We search 14 crystals of space group P2/m for one with a minimum direct gap of 1.322 eV, within 0.200 eV, and calculate the minimum direct gap with r2SCAN in the unnamed code for one candidate at a time. The following table collects the volume per atom of the candidates from earlier calculations.

| candidate | volume per atom (Å³) |
|---|---|
| ZrSi3O8 | 8.98 |
| Mg3HgO4 | 10.77 |
| FeRuSe4 | 17.47 |
| BaCaCd4Sb4 | 30.92 |
| BaSrCd4Sb4 | 31.80 |
| ZrTi3O8 | 11.00 |
| LuScF6 | 12.89 |
| TiSi3O8 | 8.43 |
| Si3SnO8 | 8.79 |
| NaScZn4As4 | 19.50 |
| NaScZn4P4 | 17.73 |
| NaLaZrTiO6 | 12.63 |
| ZrHf3O8 | 12.64 |
| NaScZn4N4 | 11.36 |

For crystals of space group P2/m, earlier results show that the minimum direct gap mostly falls as the volume per atom rises, with a larger volume per atom giving a smaller minimum direct gap. This steers the search.

Our first calculation, for NaScZn4P4, yields a minimum direct gap of 0.453 eV.

We are below the target and move to a smaller volume per atom: LuScF6, at 12.89 Å³, yields 5.431 eV.

The linear estimate through the last two points is a volume per atom of 16.89 Å³. The nearest candidate still open is FeRuSe4, with 17.47 Å³. The result is 1.246 eV.

This crystal meets the criterion, and the search closes.